## Tuning the volume per atom of SiO2 (C2) through the biaxial strain in the (001) plane

We want to know the biaxial strain in the (001) plane for which the volume per atom of SiO2 (C2) comes to 16.71 Å³ within 0.03 Å³. Calculations with Vashishta, carried out in LAMMPS, will tell us. You are limited to the settings -2.4, -1.6, -0.8 and 0 %, and no runs can be made at values in between.

A first run at 0 % gives a value of 16.89 Å³.
Our current result is too high, and we know that stretching a crystal usually gives it more volume. This tells us which side of the range to search, and the next run, with -1.6 %, gives 16.51 Å³.
The linear estimate based on the last two runs is about -0.76 %. Since -0.8 % is the nearest setting we have, we run there and find 16.71 Å³.
That is close enough to the target of 16.71 Å³, and the search stops after three runs.